This search concerns Nb2O5 (C2/m) and its band gap. The target is 1.84 eV, with a tolerance of 0.02 eV. The setting to vary is the strain along [001] under uniaxial stress, and the runs use PBEsol in the unnamed code. We can run calculations at the following settings only: -3, -2, -1 and 0 %.

We begin with a run at -1 %. This gives 2.08 eV.

The first value lies above the target. One run cannot tell which way to move. A second run at -3 % gives 1.84 eV. The result falls inside the tolerance. The search is complete.